# Searching films that contain antimony for one with a wanted ionisation energy

Finding which of the 10 films that contain antimony has an ionisation energy of 5.01 eV, within 0.03 eV, meant calculating the candidates one after the other, which I did with PBE in GPAW.

The following table gives the band gap of all the candidates, as found in earlier calculations.

```
candidate          crystal structure    film  band gap (eV)
Al3SbAs2(11-20)                 P3m1   4.2 Å           1.76
AlGa2Sb3(100)                  I-4m2   8.8 Å           0.64
Ga2InSb2As(11-20)               P3m1   4.4 Å           1.19
AlGaSbAs(010)                     Cm  10.5 Å           0.89
BaCdSbF(100)                  P4/nmm   7.0 Å           0.46
AlGa2SbAs2(100)                 Imm2   4.2 Å           1.05
B2SbAs(11-20)                    R3m   3.6 Å           1.15
Ga5SbAs4(010)                     Cm   6.2 Å           0.31
Al3Ga2Sb3As2(010)                 Cm   4.3 Å           1.50
Ge2Sb2Te5(010)                    Cm   6.1 Å           0.74
```

The choice was guided by earlier results for films that contain antimony, where those with a larger band gap mostly also have a higher ionisation energy.

I started with AlGa2Sb3(100), whose ionisation energy came out at 4.67 eV.

Being too low, the result pointed to a crystal with a larger band gap. That was AlGaSbAs(010), at 0.89 eV, with a result of 4.73 eV.

Since the result was below the target, I moved to B2SbAs(11-20), with a larger band gap of 1.15 eV, and got 4.97 eV.

A straight line through the last two results puts the target at a band gap of about 1.19 eV. Of the crystals left, Ga2InSb2As(11-20) comes nearest, at 1.19 eV, and it gave 5.01 eV.

That makes this crystal the one being looked for, and the search stops here.